The target is a work function of 5.0 eV, with a tolerance of 0.1 eV. There are 10 films that contain selenium to choose from. Each work function comes from a PBEsol calculation in Quantum ESPRESSO.

Each candidate has a known mean nearest-neighbour distance from previous calculations. The table shows these values.

| candidate | crystal structure | film | mean nearest-neighbour distance (Å) |
|---|---|---|---|
| PdSeS(010) | P2_1/c | 11.5 Å | 2.2655 |
| Ti9Se2(010) | Pbam | 15.3 Å | 2.6277 |
| PdSe(10-10) | NiAs type | 6.6 Å | 2.5557 |
| NiCuSe2S2(110) | P2/m | 8.7 Å | 2.2659 |
| LaSe(110) | rock salt | 8.5 Å | 2.9455 |
| Hf5Se3O2(11-20) | – | 9 Å, O at the surface | 2.3889 |
| InAgSeS(11-20) | R3m | 5.8 Å | 2.6070 |
| Cu3SeO2(101) | – | 8 Å, Se at the surface | 1.9658 |
| CdCuSe2(11-20) | R3m | 4.0 Å | 2.3501 |
| Cr2SeO3(100) | – | 9 Å, Se at the surface | 1.9200 |

Candidates are chosen with one trend in mind. In earlier results for films that contain selenium, those with a larger mean nearest-neighbour distance mostly show a smaller work function.

1. The first crystal tried is PdSeS(010), with a work function of 4.8 eV.
2. The value falls short of the target. The search moves to a smaller mean nearest-neighbour distance. Cu3SeO2(101) has 1.9658 Å and gives 4.9 eV.

This crystal is the one that was searched for.